We screen 9 crystals that contain rubidium for a band gap of 3.09 eV, allowing 0.30 eV, with sequential GLLB-SC calculations in GPAW. We relax all crystal structures with PBE before these calculations. The candidates and their known mean atomic mass are as follows.

| candidate | mean atomic mass (u) |
|---|---|
| Rb2TeCl6 (Fm-3m) | 56.80 |
| Rb2SeBr6 (Fm-3m) | 81.04 |
| Rb2SnF6 (P-3) | 44.85 |
| RbF (rock salt) | 52.23 |
| Rb2SnCl6 (Fm-3m) | 55.82 |
| Rb2SnI6 (Fm-3m) | 116.78 |
| CsRbSnBr2Cl4 (I-4m2) | 70.97 |
| Rb2Sn2O3 (R-3m) | 65.19 |
| CsRbLi4Cl6 (C2/m) | 38.24 |

The choice of candidates follows a trend seen in earlier results for crystals that contain rubidium. In these, a higher mean atomic mass usually comes with a smaller band gap.

The search begins with CsRbLi4Cl6, which yields 9.21 eV. Since the result is too high, the next candidate has a higher mean atomic mass. Rb2SeBr6 (81.04 u) gives 3.28 eV. The value matches the target of 3.09 eV within the tolerance, so this crystal ends the search after two runs.